## Finding the share of Ge replaced by Si at which SrGaGeH (P3m1) reaches a target maximum zone-centre vibration frequency

Using PBEsol in VASP, we look for the share of Ge replaced by Si that brings the maximum zone-centre vibration frequency of SrGaGeH (P3m1) to 1135.07 cm⁻¹, within 2.00 cm⁻¹. Keep in mind, though, that runs are possible at 0, 33.3, 66.7 and 100 % and nowhere in between.

Beginning at 66.7 %, the result is 1123.73 cm⁻¹. Too low, but one run alone doesn't show the direction, so we try 33.3 % next and get 1134.19 cm⁻¹. At 33.3 % the result is 1134.19 cm⁻¹, close enough to 1135.07 cm⁻¹, and the search ends after two runs.